Which of 11 crystals that contain aluminium has a minimum direct gap of 1.8 eV, within 0.1 eV? The minimum direct gap is calculated for one candidate at a time with revPBE+D3(BJ) in CP2K.

For each candidate, earlier calculations provide the mean nearest-neighbour distance:

| candidate | structure | mean nearest-neighbour distance (Å) |
|---|---|---|
| AlInAsP | P3m1 | 2.46 |
| AlInS3 | Cm | 2.40 |
| GaAlP2 | R3m | 2.34 |
| Al2GaInO6 | R3 | 1.91 |
| AlGa2As3 | Imm2 | 2.44 |
| Al3Ga2As5 | I-4m2 | 2.44 |
| Al3GaP4 | P-43m | 2.34 |
| AlSb | wurtzite | 2.64 |
| CaAlSiH | P3m1 | 2.05 |
| AlN | P6_3/mmc | 1.88 |
| AlIn2As3 | P3m1 | 2.53 |

In earlier results for crystals that contain aluminium, those with a larger mean nearest-neighbour distance were mostly the ones with a smaller minimum direct gap. This is used to pick the next candidate.

1. A first calculation, for Al3Ga2As5, yields a minimum direct gap of 1.3 eV.
2. This is too low, so a crystal with a smaller mean nearest-neighbour distance comes next: GaAlP2, whose mean nearest-neighbour distance is 2.34 Å. It gives 2.1 eV.
3. Linear estimate from the last two results: a mean nearest-neighbour distance of about 2.38 Å. Nearest among those left is AlInS3 with 2.40 Å. Its result is 1.8 eV.

After three runs, AlInS3 gives 1.8 eV, which meets the target.